I search for the biaxial strain in the (0001) plane at which the minimum optical phonon frequency of GaBP2 (P3m1) comes to 137.26 cm⁻¹, accepting a deviation of 0.50 cm⁻¹. Each run is a SevenNet-0 calculation in SevenNet. For the calculations, I am limited to -1, 0, +1 and +2 %.

I start at +2 %, which gives 135.80 cm⁻¹. Starting from the extreme setting gave a value that is too low, so I move inward to 0 %. The result is 139.01 cm⁻¹. A straight line through the last two runs reaches the target at about +1.1 %. The nearest available setting is +1 %, which gives 136.95 cm⁻¹. I am now within the tolerance of the target and stop after three runs.

The table below lists every run I made, in the order I made them.

| strain (%) | min. optical phonon at Γ (cm⁻¹) |
|---|---|
| 2 | 135.80 |
| 0 | 139.01 |
| 1 | 136.95 |